Calculations with MACE-MPA-0, carried out in MACE, are used to find the strain along [100] under uniaxial stress at which La2ZrTiO7 (Cmc2_1) has a uniaxial stress of -0.76 GPa, to within 0.20 GPa. At settings other than -2, -1, +1 and +2 %, no runs could be done.

The search begins at +2 %, where the result is 2.16 GPa. It is known that more stretching needs more tensile stress. With the current value too high, the search therefore moves to +1 %, where the result is 0.12 GPa. The direction was correct, the step too small. Continuing to -1 % gives -0.84 GPa. The result therefore agrees with the target of -0.76 GPa within the tolerance, and no further run is needed.